## Finding the strain along [010] under uniaxial stress that gives ZrSnSe2S2 (C2) a chosen minimum direct gap

Which strain along [010] under uniaxial stress gives ZrSnSe2S2 (C2) a minimum direct gap of 0.98 eV? The tolerance is 0.01 eV. Runs with PBE in GPAW 26.7.0 settle this. The permitted settings are -3, -1.5, 0, +1.5 and +3 %. Runs at other settings are not possible.

Starting at 0 % gives a value of 1.04 eV. The result is too high. A second point is needed to find the direction. At −1.5 % the value is 1.06 eV. A straight line through the last two runs reaches the target at about +4.5 %. The nearest available setting is +3 %. It gives 0.98 eV. This is close enough to the target. No further runs are needed.